Calculations with EAM in LAMMPS determine at which shear strain between [100] and [010] the mean nearest-neighbour distance of Fe6CoPd (Amm2) reaches 2.462 Å within 0.001 Å. Calculations are available only at 0, +0.75, +1.5 and +2.25 %.

Starting at 0 %, the result is 2.472 Å.
The value from the first run, made at an extreme setting, exceeds the target. The search therefore moves to the settings on one side, starting with +0.75 %, which gives 2.468 Å.
The result moved toward the target without reaching it, so we continue to +1.5 %, which gives 2.462 Å.
This meets the target within tolerance, which ends the search.